### Finding the biaxial strain in the plane normal to [001] at which LaAs (CsCl type) reaches a given shortest interatomic distance

The task is to find the biaxial strain in the plane normal to [001] that brings the shortest interatomic distance of LaAs (CsCl type) to 3.26 Å, within 0.01 Å. Each run is a calculation with r2SCAN in the unnamed plane-wave code. Only the settings -3.65, -1.61, 0 and +3.27 % can be computed. Values between them are not available.

The search starts at +3.27 %, which gives 3.29 Å. The current value is too high. We recall that stretching a crystal usually moves its atoms apart. This points to 0 % as the next setting, and the calculation gives 3.24 Å. No available setting meets the target. The results for 0 % and +3.27 % enclose 3.26 Å, yet both fall outside the tolerance. Of these, 0 % comes nearest, with 3.24 Å. Linear interpolation places the target at about +1.3 %.